Problem: at which biaxial strain in the (11-20) plane does the median optical transition energy of MoSe2 (P6_3/mmc) reach 4.050 eV, to within 0.004 eV? We answer this with LAK calculations in VASP 6.6.1. We did not relax the structures again, since they had already been relaxed with HSE06+D3. Keep in mind that calculations are available only at 0, +0.8, +1.6 and +2.4 %, so the answer has to be one of these settings.

The first run, at 0 %, gives 4.104 eV. Result of the first run, at an extreme setting: too high. Settings on one side are therefore excluded, and +0.8 % is run next. It gives 4.080 eV. A straight line through the last two runs reaches the target at about +1.80 %. The nearest available setting is +1.6 %, which gives 4.049 eV. The run at +1.6 % gives 4.049 eV and meets the target of 4.050 eV, after three runs.